Calculations with GPAW at the RPBE+D4 level are applied to 11 crystals with the rock-salt structure, one at a time, to find a crystal whose volume per atom is 29.09 Å³ within 0.70 Å³. The table below gives the mean atomic mass of each candidate, which is known beforehand.

\begin{tabular}{lr}
\hline
candidate & mean atomic mass (u) \\
\hline
WC & 97.93 \\
HgS & 116.33 \\
CdO & 64.20 \\
MnS & 43.50 \\
InTe & 121.21 \\
YSb & 105.33 \\
SnSe & 98.84 \\
CsI & 129.91 \\
ZrN & 52.62 \\
TaN & 97.48 \\
NbC & 52.46 \\
\hline
\end{tabular}

Earlier results for crystals with the rock-salt structure point to a common trend: where the mean atomic mass is higher, the volume per atom is mostly larger as well. This relation guided the choice of candidates.

The search starts with NbC, for which the calculation gives 10.97 Å³. As the result falls short of the target, the search turns to a crystal with a higher mean atomic mass, namely TaN (97.48 u), and obtains 10.59 Å³. Contrary to the guiding rule, the result for TaN lies further from the target, so factors other than the mean atomic mass also play a part. Since the target is undershot, the next candidate is CsI, whose mean atomic mass is higher at 129.91 u, and it returns 62.02 Å³. The linear estimate points to a mean atomic mass of about 109.15 u, and among the crystals still available YSb, at 105.33 u, lies closest. It gives 28.66 Å³. This value matches the target of 29.09 Å³ within the tolerance, so this crystal is the one sought.